**Which of the crystals of space group Pm-3m comes closest to a target maximum zone-centre phonon frequency without LO shift**

The question is which of 15 crystals of space group Pm-3m has a maximum zone-centre phonon frequency without LO shift of 402.4 cm⁻¹, within 40.0 cm⁻¹. The maximum zone-centre phonon frequency without LO shift is calculated with MACE-MPA-0 in MACE 0.3.16, one candidate at a time. The table below lists the volume per atom of each candidate, as known from earlier calculations.

\begin{tabular}{lr}
\hline
candidate & volume per atom (Å³) \\
\hline
TaMo3C4 & 10.68 \\
La3MgO & 26.50 \\
InNi3N & 11.70 \\
Y3MgO & 22.75 \\
Ba3GeSe4 & 34.18 \\
YSc3N & 19.83 \\
Ba3GeTe4 & 40.69 \\
LaRh3B & 15.69 \\
Ba3GeO4 & 19.93 \\
BaB6 & 10.97 \\
HfTa3C4 & 11.45 \\
Ba3GeS4 & 30.93 \\
V3InN4 & 10.24 \\
CeB6 & 9.98 \\
Lu3GaN4 & 12.59 \\
\hline
\end{tabular}

Going by earlier results for crystals of space group Pm-3m, those with a larger volume per atom mostly have a lower maximum zone-centre phonon frequency without LO shift. This guides which one to try.

First up is BaB6, which gives 1110.2 cm⁻¹.

Since the result is above the target, I picked Ba3GeS4, with a larger volume per atom of 30.93 Å³, and got 188.4 cm⁻¹.

From a linear estimate, the target should be near a volume per atom of 26.30 Å³. Among the remaining crystals, La3MgO (26.50 Å³) is closest and gives 214.9 cm⁻¹.

To bring the value up, YSc3N is next, as its volume per atom is smaller (19.83 Å³). The result is 228.6 cm⁻¹.

The value falls short, so the choice falls on LaRh3B, which has a smaller volume per atom of 15.69 Å³. It gives 412.7 cm⁻¹.

This crystal matches 402.4 cm⁻¹ within tolerance, which ends the search.